### Determination of the share of S replaced by Se at which PtSnS4 (single layer) attains a specified electron affinity

Calculations with PBE in VASP are carried out at several values of the share of S replaced by Se until the electron affinity of PtSnS4 (single layer) lies within 0.010 eV of 4.578 eV. The geometries were taken from an earlier relaxation with PBEsol. Results can be obtained at 0, 25, 50, 75 and 100 % and at no other setting.

The initial run is made at 50 % and gives 4.650 eV. The result lies above the target. To learn which way to go, a second calculation is made at 0 %, giving 4.794 eV. From the last two runs, a linear estimate puts the target at about 75 %. At 75 %, the nearest setting to this, the result is 4.601 eV. The previous step moved towards the target without reaching it. Continuing to 100 % yields 4.575 eV. The result meets the target within the tolerance, and the search stops here, after four runs. The runs, interpolated, put exactly 4.578 eV at a setting of about 97.1 %.

For reference, the runs are set out below in the order in which they were made.

\begin{tabular}{lr}
\hline
share replaced (\%) & electron affinity (eV) \\
\hline
50 & 4.650 \\
0 & 4.794 \\
75 & 4.601 \\
100 & 4.575 \\
\hline
\end{tabular}